**Control of the electron affinity of As (Cmce) by number of layers**

Calculations with r2SCAN+D3(BJ) in VASP were used to find the number of layers at which As (Cmce) has an electron affinity of 3.8 eV, within 0.1 eV. The accessible settings are restricted to 1, 2, 3 and 5 layers.

We started at 2 layers and obtained 4.0 eV.

The value was too high, but one run cannot show the direction. We therefore ran a second calculation at 5 layers and obtained 4.2 eV.

The direction of the last step was wrong. A run on the other side, at 1 layer, gave 3.8 eV.

This lies within the tolerance of the target value. No further runs are needed.